Finding a crystal with a chosen elastic constant C11 among crystals of three elements

The question is which of 10 crystals of three elements has an elastic constant C11 of 298 GPa, within 9 GPa. The elastic constant C11 is calculated with MACE-MPA-0+D3(BJ) in MACE, one candidate at a time. The formation energy of every candidate is available from previous calculations, listed below.

| candidate | structure | formation energy (eV/atom) |
|---|---|---|
| SrSnO3 | cubic perovskite | −2.4694 |
| Ga5InAs6 | P3m1 | −0.2783 |
| Al2AsP | R3m | −0.4967 |
| TlPbI3 | cubic perovskite | −0.8102 |
| LiNbS3 | R3c | −0.9988 |
| Hf3Si3N8 | R3 | −1.2980 |
| MgPbO2 | P4mm | −1.8096 |
| In2AsP | R3m | −0.1760 |
| MoTeSe | P6_3mc | −0.4678 |
| AlIn3Bi4 | P3m1 | 0.1214 |

Among crystals of three elements, a higher formation energy has mostly gone together with a lower elastic constant C11 in earlier results, and we can use that to pick candidates.

First up is MgPbO2, with an elastic constant C11 of 125 GPa.

Too low. A lower formation energy should help, so SrSnO3 is next, with a formation energy of −2.4694 eV/atom, and it gives 293 GPa.

So this crystal is the one, found after two runs.